For CaSb2O6 (P-31m), I searched for the biaxial strain in the (0001) plane that gives a band gap of 2.398 eV within 0.040 eV, using calculations with rev-vdW-DF2 in CP2K. Runs were possible only at -4.5, -3, -1.5 and 0 %, so I had to choose from these values.

For a starting point I chose 0 %. This gave 2.122 eV.

The starting setting was already at the limit of the range, and the value was too low, so only one direction was left to search. The run with -3 % gave 2.664 eV.

From a linear estimate based on the last two runs, the target should be at about -1.5 %. I ran the closest available setting, -1.5 %, and got 2.411 eV.

That is close enough to the target of 2.398 eV, and the search ended after three runs.